Pressure required for a given lattice parameter c of MoSeS (P-6m2)

For MoSeS (P-6m2), the pressure is adjusted until the calculated lattice parameter c lies within 0.020 Å of 12.145 Å. All runs use PBE+D3(BJ) in VASP 6.6.1. The set of permitted settings is restricted to 0, 1, 2 and 3 GPa.

Starting at 0 GPa, the result is 12.399 Å. The current result is too high, and pressure usually shortens the lattice parameters. The search therefore moves to 2 GPa. Result: 12.132 Å. The deviation from 12.145 Å is within the tolerance. The search is complete after two runs. By interpolation, the setting for exactly 12.145 Å is about 1.90 GPa.